### Determination of the biaxial strain in the (111) plane required for a target band gap in Mg4SiPbO8 (F-43m)

The band gap of Mg4SiPbO8 (F-43m) was calculated with VASP 6.6.1 at the mBJ level for several values of the biaxial strain in the (111) plane, until a value of 2.921 eV was reached within 0.020 eV. Prior to these calculations, all structures were relaxed at the PBEsol level. The search is limited to the values 0, +1, +2 and +3 %, at which calculations can be performed.

The first calculation, performed at 0 %, yielded 3.198 eV. The first run sat at the edge of the available settings and exceeded the target. The search therefore moved inward to +2 %, where the result was 2.930 eV. With this value, the target is reproduced within the tolerance, and the search was terminated.